Which of 13 films that contain nitrogen has a band gap of 1.76 eV, within 0.10 eV? The band gap was calculated for one candidate at a time with WC in SIESTA.

Earlier calculations provide the mean nearest-neighbour distance for every candidate, as given in the following table.

```
candidate       crystal structure                     film  mean nearest-neighbour distance (Å)
In3As2N(100)                 Imm2                    8.0 Å                               2.3144
CdCN2(110)                  I-42d                    6.9 Å                               1.4712
AlIn2N3(100)                    –  10 Å, In at the surface                               1.9791
AlGaInN3(100)                   –  10 Å, Ga at the surface                               1.9461
FeN(110)              zinc blende                   10.5 Å                               1.7842
TiMoN(110)                 I4_1md                    5.9 Å                               1.9758
Ta3N5(010)                   Cmcm                   10.2 Å                               1.9472
Si3N4(0001)                P6_3/m                    7.3 Å                               1.6901
MgZn2N2(11-20)              P-3m1                    9.9 Å                               1.9471
SrLi4N2(110)             I4_1/amd                    6.7 Å                               2.0075
ScInN2(110)                P4/mmm                    6.8 Å                               2.2346
MgSnN2(11-20)               P-6m2                    5.6 Å                               2.1253
Y2Si3N4O3(100)            P-42_1m                    3.8 Å                               1.7872
```

Within films that contain nitrogen, the mean nearest-neighbour distance and the band gap have mostly moved in opposite directions in earlier results, those with a larger mean nearest-neighbour distance having a smaller band gap. The next candidate is chosen accordingly.

The value obtained for MgZn2N2(11-20), the starting candidate, is 0.40 eV. The next candidate is FeN(110), selected for its smaller mean nearest-neighbour distance of 1.7842 Å, since the previous value was too low. Its result is 0.00 eV. The result for FeN(110) does not follow the expected trend and moves away from the target. The mean nearest-neighbour distance is therefore only a partial guide, and further candidates are considered. As the result falls short of the target, the search moves to a smaller mean nearest-neighbour distance. The next candidate, CdCN2(110) (1.4712 Å), yields 2.65 eV. To lower the result, a candidate with a larger mean nearest-neighbour distance is needed. Si3N4(0001), at 1.6901 Å, gives 1.75 eV. Since the value is within the tolerance, this crystal is identified as the one sought, and no further candidates need to be examined.